Determination of the share of Al replaced by In required for a target density in AlN (zinc blende)

For AlN (zinc blende), the share of Al replaced by In required to bring the density to 4.484 g/cm³, within 0.200 g/cm³, was established by a series of PET-OMat-S+D3(BJ) calculations with UPET. Runs can be performed only at the settings 0, 25, 50, 75 and 100 %, and no intermediate values are accessible.

A first run at 50 % gave 5.489 g/cm³. As the result exceeded the target and one run does not indicate the direction, a second calculation was performed at 100 %, yielding 6.785 g/cm³.

A linear estimate based on the last two results places the target near 11 %. The closest available setting is 0 %, at which 3.261 g/cm³ was obtained. A linear estimate from the previous two runs suggests 35 %. Accordingly, 25 % was chosen as the nearest available setting, yielding 4.506 g/cm³. The deviation from the target of 4.484 g/cm³ is smaller than the tolerance, and the search was stopped at this point.